Adjusting strain along [100] under uniaxial stress to reach a target uniaxial stress for WSnO5 (Pm)

Using CP2K with PBE, we determined which strain along [100] under uniaxial stress brings the uniaxial stress of WSnO5 (Pm) to -1.820 GPa, allowing a deviation of 0.300 GPa. Runs are available at -2.4, -1.2, +1.2 and +2.4 % and at no other settings.

The first run, at +2.4 %, gives 2.345 GPa. The current value is too high. As more stretching needs more tensile stress, the appropriate next setting is -1.2 %, and this yields -1.949 GPa. As this falls within the tolerance, the search stops, having taken two runs in total.